Using PET-MAD-S 1.6 in UPET 0.3.1, we look for the shear strain between [1-100] and [11-20] at which Y2ScAlN4 (R3m) reaches a mean nearest-neighbour distance of 2.2539 Å, allowing a deviation of 0.0020 Å. The calculations can only be run at the following settings: 0, +1.5, +3 and +4.5 %.

At +1.5 %, the starting point, the result is 2.2669 Å. We are above the target, and with only one run the way forward is not clear. At +3 % the value is 2.2534 Å. This result is close enough to the target of 2.2539 Å, and the search stops after two runs.